### Finding the biaxial strain in the (100) plane that gives In8TeSe6S (Cm) a chosen in-plane stress

For In8TeSe6S (Cm), the in-plane stress depends on the biaxial strain in the (100) plane. The search seeks an in-plane stress of 0.605 GPa, within 0.100 GPa. The calculations use the unnamed code with r2SCAN+D3(BJ). Calculations are available only at -1.6, -0.8, +0.8 and +1.6 %.

The first run is made at −1.6 %. The result is −1.455 GPa. The result so far was too low. Since more stretching needs more tensile stress, the next run used +0.8 %. It gave 0.607 GPa. The value is within the tolerance of the target, so the search stopped. Interpolating between the runs, exactly 0.605 GPa corresponds to about +0.798 %.